In this exercise we look among 10 crystals that contain carbon for one with a Young's modulus of 166.65 GPa, within 9.00 GPa. The Young's modulus is calculated for one candidate at a time with PET-OMat-S in UPET. From earlier calculations we know the formation energy of each candidate, and these values are collected in the table that follows.

| candidate | structure | formation energy (eV/atom) |
|---|---|---|
| AlMoC2 | P-6m2 | 0.2234 |
| Ti7C2N5 | C2/m | −1.5494 |
| Ta4AlInC2 | P-6m2 | −0.4853 |
| ZrVC2 | C2/m | −0.5621 |
| HfMoC | P3m1 | −0.4614 |
| Si5Sn2C3 | Cm | 0.2897 |
| PrMn3C2 | P6/mmm | −0.0309 |
| ZrNb2CN2 | Imm2 | −1.0849 |
| Si2GeC | P-4m2 | 0.2850 |
| Hf5TaSi2C4 | P-3m1 | −0.8585 |

Among crystals that contain carbon, earlier results show that the Young's modulus is mostly lower when the formation energy is higher, which gives us a sensible order in which to test the candidates.

1. As a first candidate we take AlMoC2, which gives 200.80 GPa.
2. Because the value is above the target, we look for a higher formation energy and take Si5Sn2C3 (0.2897 eV/atom). Its result is 116.13 GPa.
3. That falls short of the target, so we move to Si2GeC, which has a lower formation energy of 0.2850 eV/atom. The calculation gives 135.01 GPa.

After three runs, the search ends without a match. Judging by the results so far and the rule that guided the search, the crystal we want should have a formation energy between 0.2234 eV/atom and 0.2850 eV/atom, yet none of the untried candidates falls in that range. The closest result was that of Si2GeC, at 135.01 GPa.